## Identification of a crystal with a specified band gap among crystals that contain gallium

This section describes a search among 10 crystals that contain gallium for a band gap of 1.448 eV, with a tolerance of 0.200 eV. Calculations are performed with HSEsol in VASP 6.6.1, one candidate at a time. The crystal structures used here had been relaxed beforehand with PBEsol.

The mean atomic mass of each candidate is already known and is listed in the following table.

| candidate | mean atomic mass (u) |
|---|---|
| YAl2GaN4 (P-42m) | 33.6 |
| ScAlGa2O6 (R3) | 30.7 |
| GaIn3N4 (Cm) | 58.8 |
| Ga2InN3 (P3m1) | 49.4 |
| YGaN2 (P3m1) | 46.7 |
| AlGaPN (P3m1) | 35.4 |
| Ga3InP4 (P-43m) | 56.0 |
| LaYGa2O6 (R32) | 46.3 |
| Y2AlGaO6 (P-6m2) | 37.1 |
| Ga2CuAuO4 (P-6m2) | 58.0 |

The choice of candidates is guided by earlier results for crystals that contain gallium, in which a higher mean atomic mass mostly goes with a smaller band gap.

The first candidate is GaIn3N4, for which a band gap of 1.005 eV is obtained. This result is below the target, so a crystal with a lower mean atomic mass is taken next: Ga3InP4, whose mean atomic mass is 56.0 u. It gives 2.018 eV. From the last two results, a linear estimate points to a mean atomic mass of roughly 57.6 u. Among those left, Ga2CuAuO4 is closest with 58.0 u. It returns 1.454 eV. The target is thereby met within the tolerance, and this crystal is taken as the one looked for.